The task for Ge3C (P-4m2) is to find the thickness of a film with (100) faces that brings its surface energy to 1.1 J/m², within 0.1 J/m², using PBEsol calculations in VASP. Available settings for the runs: 5.4, 9.1, 12.7 and 16.3 Å, and no others.

The search starts at 16.3 Å, which gives 0.6 J/m². Since the opening run already used the extreme setting and fell short, the search can only move one way from here. Running 12.7 Å next: 0.7 J/m². The value moved toward the target without reaching it. A run further along, at 5.4 Å, returns 1.1 J/m². This meets the tolerance. Search finished.